Screening gold-doped crystals by substitution energy

Which of 10 gold-doped crystals has a substitution energy of 0.833 eV, to within 0.200 eV? The substitution energy is calculated for one candidate at a time, with PET-MAD-S 1.6 in UPET.

For each candidate the distance to the site's neighbours is known from earlier work, and the values are shown below.

```
candidate,crystal structure,defect,mean distance to neighbours (Å)
ZrCdCu2,Heusler,"Au-doped, cell of 32 atoms",2.831
Pt2MoSi3,Pmc2_1,"Au-doped, cell of 24 atoms",2.539
LiTaO3,R3c,"Au-doped, cell of 70 atoms",2.013
CaMgHf2P4,P4/mmm,"Au-doped, cell of 64 atoms",2.596
Al4CuPt3,R3,"Au-doped, cell of 32 atoms",2.656
Rh2Ru5,C2/m,"Au-doped, cell of 35 atoms",2.740
MgAl7,R-3m,"Au-doped, cell of 32 atoms",2.880
ZnCdO2,R-3m,"Au-doped, cell of 28 atoms",2.264
Mg3CuO4,Pm-3m,"Au-doped, cell of 32 atoms",2.277
Pd2Si,I4/mmm,"Au-doped, +1.5% biaxial strain in the (001) plane, cell of 24 atoms",2.728
```

Among gold-doped crystals, a larger distance to the site's neighbours has mostly gone with a lower substitution energy in earlier results. This helps us decide which candidate to try.

1. Our first candidate, Au-doped MgAl7, gives -1.377 eV.
2. This is too low, so the next candidate should have a smaller distance to the site's neighbours: Au-doped Pd2Si, with 2.728 Å. It gives 1.229 eV.
3. A straight line through the last two results puts the target at a distance to the site's neighbours of about 2.751 Å. Of the remaining candidates, Au-doped Rh2Ru5 comes nearest (2.740 Å), and it gives 0.759 eV.

This crystal meets the requirement, so no further candidates need to be checked.